The task is to find, among 12 crystals that contain lanthanum, a crystal whose electronic permittivity is 4.91 within 0.05. Each candidate is calculated in turn with PBEsol, using VASP.

Earlier calculations have provided the minimum direct gap for every candidate. These are collected in the following table.

```
candidate   structure  minimum direct gap (eV)
La2MgHfO6         R-3                      4.5
LaScAl2O6       P-3m1                      3.9
LaAgO2       P6_3/mmc                      3.0
RbLaS2           R-3m                      2.7
La2CdSiO6         R-3                      4.1
La2LuAlO6        C2/m                      3.9
LiLa2TaO6      P2_1/c                      4.0
La2MgS4        spinel                      1.6
Cs2NaLaCl6      Fm-3m                      5.0
LaTaO4           Cmmm                      2.7
LaTlS2           R-3m                      2.4
LaAlO3         I4/mcm                      3.6
```

We are guided by earlier results for crystals that contain lanthanum: within this group, a larger minimum direct gap mostly goes with a lower electronic permittivity.

The search opens with La2MgHfO6, which gives 4.75. To bring the value up, we move to LiLa2TaO6, whose minimum direct gap of 4.0 eV is smaller. Its result is 4.82. From a linear estimate, a minimum direct gap of about 3.4 eV should hit the target. Of the remaining crystals, LaAlO3 is closest at 3.6 eV, and its result is 4.76. This result for LaAlO3 runs against the rule of thumb, showing that other things besides the minimum direct gap matter. The search continues. Since the value is too low, we choose LaAgO2, with a smaller minimum direct gap of 3.0 eV, and obtain 4.92. With this result we have found the crystal sought, and the search ends.